Sought: the strain along [110] under uniaxial stress that gives Nb4N3 (I4/mmm) a transverse strain of 0.434 % ± 0.040 %. Method: r2SCAN. Program: VASP 6.6.1. Calculations are available only at -1.5, -0.75, +0.75 and +1.5 %.

An initial calculation at -0.75 % gives 0.208 %. The result is too low. The next setting, -1.5 %, was taken on the side indicated by the fact that a crystal that is stretched in one direction usually shrinks across it. It gave 0.424 %. This satisfies the tolerance for the target value 0.434 %, and the search ends after two runs.